We search for the biaxial strain in the (100) plane that sets the density of BaSr2Ru3O9 (Cmmm) to 6.82 g/cm³ within 0.02 g/cm³. Each run uses SevenNet-l3i5 in SevenNet. Calculations are available only at -4.5, -3, -1.5 and 0 %.

The first run, at 0 %, gives 6.51 g/cm³. The current result is too low. It is known that stretching a crystal usually lowers its density. This points to −1.5 %, which yields 6.61 g/cm³. A linear estimate from the last two runs points to about −4.6 %. We run the closest available setting, −4.5 %. This yields 6.83 g/cm³. It matches 6.82 g/cm³ within the tolerance. The search ends after three runs.